Our aim is to tune the strain along [001] under uniaxial stress until the mean nearest-neighbour distance of MnCu7Sb4 (Amm2) equals 2.6138 Å within 0.0020 Å, with every step computed using PBE in VASP. The calculations, however, can only be carried out at -2, -1, 0, +1 and +2 %, and at no other settings.

A first calculation at 0 % returns 2.6288 Å. The result up to this point is too high. It is known that stretching a crystal usually moves its atoms apart, so the setting has to be shifted accordingly, and with -2 % the calculation gives 2.6094 Å. Since the runs at -2 % and 0 % bracket the target, we choose -1 %, which lies between them, and obtain 2.6192 Å. In the end, no setting qualifies. The target of 2.6138 Å falls between the results for the adjacent settings -2 % and -1 %, and both lie outside the tolerance. The closest result belongs to -2 %, namely 2.6094 Å, and linear interpolation between the two indicates that the target would be met at about -1.6 %.